For ZnSe (wurtzite), the pressure is sought that gives a basal-plane thermal expansion coefficient at 300 K of 5.6 ×10⁻⁶/K, with a tolerance of 0.2 ×10⁻⁶/K. All runs use PBEsol in VASP 6.6.1. The protocol allows calculations at 0, 1, 2, 3 and 4 GPa and at no intermediate or further settings.

First setting: 0 GPa. Result: 7.4 ×10⁻⁶/K. The first run used an end setting of the range and its result was too high, so only settings on one side remain. The next is 1 GPa, which gives 6.4 ×10⁻⁶/K. Estimate (straight line through the last two runs): about 1.8 GPa. Next run at 2 GPa, nearest available. Result: 5.5 ×10⁻⁶/K. With this result inside the tolerance, the search is concluded.

Each of the runs described is set out in the table that follows, in the order performed.

| pressure (GPa) | basal-plane thermal expansion coefficient at 300 K (×10⁻⁶/K) |
|---|---|
| 0 | 7.4 |
| 1 | 6.4 |
| 2 | 5.5 |